Among 11 crystals of space group I4/mmm that contain nitrogen, one with a formation energy of -1.823 eV/atom, within 0.060 eV/atom, is sought. Candidates are calculated one at a time with PET-OMat-S in UPET 0.3.1. Earlier calculations give the following values of mean nearest-neighbour distance for the candidates:

```
candidate   mean nearest-neighbour distance (Å)
Nb2VN3                                     2.11
ZrHf2Si2N5                                 2.02
Zr7HfN8                                    2.28
TaW2N3                                     2.13
Hf2CrN3                                    2.14
KAg2BN2                                    1.99
Ca2ZnN2                                    2.07
LiAg2BN2                                   1.94
HfCr2CN2                                   2.05
Co5Pd3N2                                   2.08
NaAg2BN2                                   1.96
```

In earlier results for crystals of space group I4/mmm that contain nitrogen, the formation energy is mostly lower where the mean nearest-neighbour distance is larger. Candidates are chosen accordingly. For KAg2BN2, the first candidate, the formation energy is 0.046 eV/atom. The result is too high, so Zr7HfN8 follows, with a larger mean nearest-neighbour distance of 2.28 Å. It yields -1.815 eV/atom. The value falls inside the tolerance, so the search stops with this crystal.